We ask at which pressure the band gap of CsCaF3 (cubic perovskite) reaches 7.769 eV, within 0.030 eV. We answer this with LDA calculations in CP2K. Calculations are available only at 0, 2, 4 and 6 GPa.

We begin with 0 GPa, which gives 7.246 eV.

Starting from the end of the range gives a value that falls short of the target. All remaining settings lie on one side. The next choice is 4 GPa, giving 7.610 eV.

Fitting a straight line to the last two points gives roughly 5.7 GPa. The nearest setting we can use is 6 GPa. It returns 7.768 eV.

This agrees with the target within the tolerance, and the search ends.